Among 9 films that contain cadmium, which has an ionisation energy of 6.36 eV, within 0.09 eV? To find out, we calculated the ionisation energy of one candidate at a time with HSE06@PBE in GPAW. All structures were taken from an earlier relaxation with r2SCAN.

Earlier calculations give the band gap of every candidate. These values are collected in the table below.

| candidate | crystal structure | film | band gap (eV) |
|---|---|---|---|
| Cd3TeSe2(10-10) | P6_3mc | 7.6 Å | 1.758 |
| Cd3SeS2(100) | Imm2 | 8.4 Å | 2.420 |
| ZnCd2Te3(100) | Imm2 | 8.9 Å | 2.233 |
| CdHgS2(100) | Pmn2_1 | 12.7 Å | 1.915 |
| BaCd2P2(11-20) | P-3m1 | 4.5 Å | 1.657 |
| BaCdSbF(100) | P4/nmm | 6.8 Å | 0.923 |
| CdGeP2(110) | I-42d | 6.1 Å | 1.271 |
| ZnCdSeS(010) | Pmc2_1 | 7.0 Å | 2.656 |
| MgCd5SeS5(10-10) | P31m | 6.2 Å | 3.051 |

The choice is guided by earlier results for films that contain cadmium: those with a larger band gap mostly also have a higher ionisation energy.

The search begins with CdGeP2(110). Its ionisation energy is 5.83 eV. The value lies below the target. A crystal with a larger band gap is therefore next: BaCd2P2(11-20), whose band gap is 1.657 eV. It gives 4.34 eV. Here the rule of thumb does not hold: BaCd2P2(11-20) moves the result away from the target. Other factors besides the band gap evidently matter, and the search continues. Since the result is too low, we moved to a larger band gap and calculated MgCd5SeS5(10-10) (3.051 eV), obtaining 6.73 eV. A straight line through the last two results puts the target at a band gap of about 2.835 eV. Of the candidates left, ZnCdSeS(010) comes nearest (2.656 eV), and it gives 6.41 eV. This crystal therefore meets the requirement, and no further candidates need to be calculated.